Sought: the biaxial strain in the (001) plane at which Mg3AsP (Pmm2) has a volume per atom of 23.56 Å³, within 0.05 Å³. Calculated with PBE+D3 in SIESTA. The settings open to calculation are 0, +1, +2 and +3 %, and no others.

Starting at 0 % gives 22.92 Å³. So far the result is too low, and because stretching a crystal usually gives it more volume, the search moves to +2 %: 23.58 Å³. This is within the tolerance. The search is complete after two runs.